The task is to find, among 12 crystals that contain silicon, a crystal with a maximum zone-centre phonon frequency without LO shift of 927.03 cm⁻¹, within 30.00 cm⁻¹. Candidates are calculated one after another with PET-OMat-S in UPET. For each candidate, the mean nearest-neighbour distance has already been calculated. These values are collected in the following table.

```
candidate	structure	mean nearest-neighbour distance (Å)
CeNi2SiGe	I4mm	2.49
CoNi2IrSi4	Pm	2.32
Si2Ge3Sn	P3m1	2.47
Ti2TaPtSi4	Pmmm	2.54
Si6Sn5C	Cm	2.35
Ni2Pt4SiGe2	Amm2	2.42
WSiGe2O8	C2	1.72
TiSi3C4	P-4m2	1.92
CoNiSi4	P4/mmm	2.32
Si2Pb3C3	P3m1	2.15
CoPdSi2	Pmc2_1	2.33
MgAg2SiTe4	I-4	2.66
```

In earlier results for crystals that contain silicon, the mean nearest-neighbour distance and the maximum zone-centre phonon frequency without LO shift mostly move in opposite directions: a larger mean nearest-neighbour distance goes with a lower maximum zone-centre phonon frequency without LO shift. This is used to select the next candidate.

Starting with CoNi2IrSi4, the maximum zone-centre phonon frequency without LO shift is found to be 438.82 cm⁻¹.

The result falls short of the target. The next candidate therefore has a smaller mean nearest-neighbour distance: TiSi3C4 (1.92 Å), which gives 835.43 cm⁻¹.

From the last two results, a linear estimate places the target near a mean nearest-neighbour distance of 1.83 Å. WSiGe2O8, with 1.72 Å, is the nearest candidate left and gives 1036.43 cm⁻¹.

The search is therefore concluded without a crystal that meets the target of 927.03 cm⁻¹. On the evidence collected and by the search rule, the mean nearest-neighbour distance of the wanted crystal should lie between 1.72 Å and 1.92 Å. No candidate that has not yet been computed lies in this range. Of the crystals examined, TiSi3C4 came closest, with 835.43 cm⁻¹.